A target formation energy among crystals of space group I4mm that contain chlorine

Among 11 crystals of space group I4mm that contain chlorine, the aim is to find one with a formation energy of -1.61 eV/atom, within 0.09 eV/atom, calculating one candidate at a time with PBEsol in GPAW.

Listed in the following table is the volume per atom of each candidate, as obtained in earlier calculations.

| candidate | volume per atom (Å³) |
|---|---|
| Cs2Au2I5Cl | 38.2 |
| Ba4ICl3F4 | 24.3 |
| Rb2SnI5Cl | 40.4 |
| Cs2AlInBrCl5 | 30.5 |
| Cs2SnPbBrCl5 | 35.3 |
| Rb2KAsCl5F | 28.8 |
| Cs2SiCl5F | 28.2 |
| SrPCl | 28.3 |
| Cs2SnI5Cl | 41.7 |
| LuYCl5F | 31.4 |
| Ba4I3ClF4 | 27.3 |

Earlier results for crystals of space group I4mm that contain chlorine show that those with a larger volume per atom mostly have a higher formation energy. This guides the choice among the candidates.

A first calculation for Ba4I3ClF4 yields -3.07 eV/atom. To bring the value up, the next candidate is Cs2Au2I5Cl, whose volume per atom is larger at 38.2 Å³. The result is -0.94 eV/atom. According to a linear estimate from the last two results, the target lies at a volume per atom of about 34.8 Å³. Among those left, Cs2SnPbBrCl5 is nearest (35.3 Å³) and gives -1.51 eV/atom. Since the value is too high, a crystal with a smaller volume per atom is chosen next. This is Cs2AlInBrCl5, with 30.5 Å³, and it gives -1.64 eV/atom. This meets the target: Cs2AlInBrCl5 gives -1.64 eV/atom, reached after four runs.